### Locating the share of Si replaced by B at which Si3C (Imm2) attains a target distance to the site's neighbours

We determine the share of Si replaced by B at which the distance to the site's neighbours of Si3C (Imm2) reaches 1.6866 Å within 0.0020 Å, using PBEsol calculations in the unnamed code. Calculations are available only at the following settings: 0, 1.85, 3.33 and 8.33 %.

The first setting, 1.85 %, yields 1.6964 Å. This is above the target. A second run at 8.33 % establishes the direction and gives 1.6803 Å. The results at 1.85 % and 8.33 % bracket the target. A run at 3.33 %, between them, yields 1.6857 Å. With this result inside the tolerance, the search concludes after three runs. The interpolated setting for exactly 1.6866 Å is about 3.21 %.